**Which pressure gives Cs2LiSbI6 (Fm-3m) the minimum direct gap we want?**

We want to know at which pressure the minimum direct gap of Cs2LiSbI6 (Fm-3m) comes to 2.174 eV, allowing 0.004 eV either way. PBEsol calculations in the unnamed plane-wave code will tell us. Keep in mind that runs exist for 0, 1.5, 3 and 6 GPa only.

Our first run is at 6 GPa. The result is 2.223 eV. Our first run sat at the end of the range of settings, and its value came out too high. Only settings on one side remain, so we try 1.5 GPa next, which gives 2.175 eV. This is within the tolerance, so the search ends here.